Target band gap of MgZn2CdTe4 (Cm) by varying the biaxial strain in the (001) plane

At which biaxial strain in the (001) plane does the band gap of MgZn2CdTe4 (Cm) reach 2.472 eV, within 0.009 eV? Calculations with PBE0@PBE in GPAW answer this. Structures were relaxed beforehand with PBE. The possible settings are 0, +0.75, +1.5 and +2.25 %, and no others.

The run at 0 % comes first and gives 2.591 eV.

Since the first run was already at an end of the range and came out too high, all remaining settings lie on one side. +0.75 % is next and gives 2.551 eV.

A linear estimate from the last two runs puts the target at about +2.23 %, so we run the closest setting, +2.25 %, and get 2.404 eV.

A straight line through the last two runs reaches the target near +1.56 %. The nearest available setting, +1.5 %, gives 2.478 eV.

That matches 2.472 eV within tolerance, so the search stops here, after four runs.